The aim is to find, among 8 films that contain indium, one with a surface energy of 1.80 J/m², to within 0.06 J/m². Candidates are calculated one after another with PET-OMat-S, using UPET.

Here are the mean nearest-neighbour distances of all candidates, taken from earlier calculations.

```
candidate         crystal structure    film  mean nearest-neighbour distance (Å)
Al3GaInP5(11-20)                R3m   3.9 Å                                2.332
AlInSbAs(110)                P222_1   4.4 Å                                2.549
Al5InN6(010)                   C2/m   8.9 Å                                1.962
GaInSb2(11-20)                  R3m   4.5 Å                                2.699
Al3InN4(11-20)                 P3m1   6.4 Å                                1.869
InHgPSe(11-20)                  R3m  12.6 Å                                2.558
YSc2In2N5(110)                 I4mm   4.7 Å                                2.218
AlGa2In2P5(010)                Imm2   6.0 Å                                2.420
```

In previous results for films that contain indium, the surface energy is mostly lower when the mean nearest-neighbour distance is larger. That trend guides which candidate to try.

Candidate 1 is GaInSb2(11-20). The calculation gives 0.32 J/m². Too low, so a smaller mean nearest-neighbour distance is wanted next. YSc2In2N5(110), with 2.218 Å, gives 0.80 J/m². The result is too low. We move to a crystal with a smaller mean nearest-neighbour distance, Al5InN6(010) (1.962 Å), which gives 3.03 J/m². After three runs, the search ends without a match. The results so far, together with the rule that guided the search, place the wanted mean nearest-neighbour distance between 1.962 Å and 2.218 Å, but none of the untried candidates falls in that range. The closest result was that of YSc2In2N5(110), at 0.80 J/m².